Calculations with PBE+D3 in PySCF are used to search 8 crystals of space group P3m1 for one with a band gap of 0.28 eV, within 0.05 eV. Only one candidate is calculated at a time. All structures used here had been relaxed beforehand, with PBEsol. Values of mean atomic mass, already available for all candidates, are listed here.

```
candidate,mean atomic mass (u)
Al2Ga3InSb6,92
Al3SbAs2,59
GaAlN2,31
In3SbAs2,103
Al2Ga3InN6,38
Al2Ga3InP6,47
Al2Ga3InAs6,69
AlTlAsP,84
```

The selection is guided by earlier results for crystals of space group P3m1, in which a higher mean atomic mass mostly accompanies a smaller band gap.

A first calculation is made for Al2Ga3InSb6, giving 0.00 eV.

As the result is too low, AlTlAsP is taken next, its mean atomic mass of 84 u being lower. The calculation gives 0.00 eV.

The value lies below the target. A candidate with a lower mean atomic mass is therefore needed, and Al2Ga3InAs6, with 69 u, is calculated, giving 0.25 eV.

This crystal is therefore the one sought, and the search is ended.